Locating the strain along [001] under uniaxial stress at which AlAs (zinc blende) reached the desired electronic permittivity

The search concerned AlAs (zinc blende): at which strain along [001] under uniaxial stress would its electronic permittivity be 9.63, within 0.01? It was carried out with PBE in Quantum ESPRESSO. Only the settings -2.4, -1.2, 0, +1.2 and +2.4 % were open to calculation.

Starting at 0 %, the calculation gave 9.59.

As the result lay below the target and the direction was not yet known, a second run was made at +1.2 %. This gave 9.63.

Since the value was within the tolerance, the search concluded, having required two runs in all.